Choosing the biaxial strain in the (001) plane to tune the minimum direct gap of Ca2ZrSnS6 (P2_1/c)

Using GPAW 26.7.0 and HSE06@PBE, we sought the biaxial strain in the (001) plane at which the minimum direct gap of Ca2ZrSnS6 (P2_1/c) comes to 1.500 eV, with a tolerance of 0.010 eV. All crystal structures had been relaxed with r2SCAN before these calculations. We can run at -0.8, 0, +0.8 and +1.6 % and at no other setting.

The run at 0 % comes first and gives 1.585 eV.
Since the value is too high and one run leaves the direction open, we test -0.8 % and get 1.675 eV.
A linear estimate from the last two runs puts the target at about +0.76 %, so we run the closest setting, +0.8 %, and get 1.498 eV.
At +0.8 %, 1.498 eV meets the target of 1.500 eV, after three runs.